# Finding a suitable effective hole mass among crystals of space group Cm

The question addressed here is which of 13 crystals of space group Cm reaches an effective hole mass of 0.49 mₑ, allowing a deviation of 0.03 mₑ. Candidates were calculated singly with r2SCAN in the unnamed code.

For each candidate, the minimum direct gap has already been calculated. These values are collected below.

```
candidate    minimum direct gap (eV)
SiGe3Sn2N8                     1.612
AlGaIn2S6                      1.896
Al4SbAs2P                      1.343
CdCu2SiSeS3                    1.243
GaB4As5                        0.998
Ga3AlN4                        2.898
Al3In5As4P4                    1.143
MgZn2Te2Se                     1.470
MgHgS2                         1.486
AlGa2In3Sb6                    0.309
MgCd4Te4S                      1.353
Zn2SnTe2Se                     0.957
AlGaAsP                        2.050
```

The selection is guided by earlier results for crystals of space group Cm: in these, a larger minimum direct gap mostly goes with a larger effective hole mass.

For AlGaAsP, the first candidate, the calculated effective hole mass is 0.25 mₑ. The next candidate is Ga3AlN4, selected for its larger minimum direct gap of 2.898 eV, since the previous value was too low. Its result is 0.52 mₑ. Since the value is within the tolerance, this crystal is identified as the one sought, and no further candidates need to be examined.